### GaInCu2O4 (P-3m1): finding the strain along [0001] under uniaxial stress that gives the wanted band gap

I wanted the strain along [0001] under uniaxial stress at which GaInCu2O4 (P-3m1) has a band gap of 1.81 eV, to within 0.01 eV. To find it, I ran HSE06+D3(BJ) in VASP 6.6.1. Structure relaxation was done earlier with PBEsol, and I kept those structures here. The only settings available for runs are 0, +0.5, +1 and +1.5 %.

At 0 % the result is 1.87 eV. Since the starting setting was already an extreme one and the result was too high, I could only move in one direction. The next run, with +0.5 %, gives 1.84 eV. The linear estimate from the last two points is about +1.00 %. I ran the closest available setting, +1 %, and got 1.81 eV. This lies within the tolerance, which ends the search after three runs.